Which biaxial strain in the (001) plane gives Si3Sn2 (Cm) a density of 4.17 g/cm³, to a tolerance of 0.01 g/cm³? Runs with PBEsol in the unnamed plane-wave code settle the question. The available runs are limited to the settings -1, 0, +1 and +2 %.

A first run at 0 % gives 4.22 g/cm³.
Given that stretching a crystal usually lowers its density, a value that is too high points towards +2 %. The run at that setting gives 4.12 g/cm³.
Drawing a straight line through the two latest results gives roughly +1.0 %. The run is made at +1 %, the nearest available, and returns 4.17 g/cm³.
The result meets the target within the tolerance, and the search stops here, after three runs.